For Zr2AlN (P6_3/mmc), the biaxial strain in the (0001) plane is varied until the volume per atom comes to 16.933 Å³ within 0.040 Å³. Runs use CP2K 2026.2 with PBE. Runs are possible only at 0, +0.8, +1.6 and +2.4 %.

The search starts at +2.4 % with a result of 17.197 Å³. So far the value is too high. Given that stretching a crystal usually gives it more volume, +1.6 % is run next and produces 17.023 Å³. The last step moved toward the target without reaching it. At +0.8 %, further on, the result is 16.847 Å³. No setting meets the tolerance. +0.8 % and +1.6 % are neighbours whose results bracket 16.933 Å³, and the closer of the two is +0.8 % at 16.847 Å³. Linear interpolation places the target near +1.19 %.

Each run from this workflow appears below, in the sequence in which it was made.

| strain (%) | volume per atom (Å³) |
|---|---|
| 2.4 | 17.197 |
| 1.6 | 17.023 |
| 0.8 | 16.847 |